HSE06 calculations with VASP locate the strain along the line at right angles to a shortest lattice vector under uniaxial stress giving MoSe2 (single layer) an electron affinity of 3.78 eV (tolerance 0.01 eV). Geometries come from an earlier relaxation with PBEsol. The accessible settings are restricted to 0, +0.5, +1 and +2 %.

Starting at +0.5 % gives 3.68 eV.

Since the result is too low and a single run fixes no direction, 0 % is tried next and gives 3.64 eV.

The linear estimate is about +1.75 %. Its nearest available setting, +2 %, returns 3.78 eV.

The result lies within tolerance, so the search stops after three runs.

Below, each run is listed in the order in which it was made.

```
strain (%)	electron affinity (eV)
0.5	3.68
0	3.64
2	3.78
```